**The volume per atom of Si3Ge2 (C2/m) as a function of strain along [010] under uniaxial stress**

For Si3Ge2 (C2/m), the volume per atom depends on the strain along [010] under uniaxial stress. We look for the setting that gives 21.398 Å³, within 0.010 Å³, using PET-OMat-S in UPET. The choice is restricted. Runs are possible at -3, -2, -1 and 0 %, and not at values in between.

A first calculation at 0 % gives 21.603 Å³. Here the result is too high. Since stretching a crystal usually gives it more volume, we can tell where to look rather than guess. The next run uses -2 %, and it yields 21.402 Å³. That is close enough to 21.398 Å³, and we can stop here.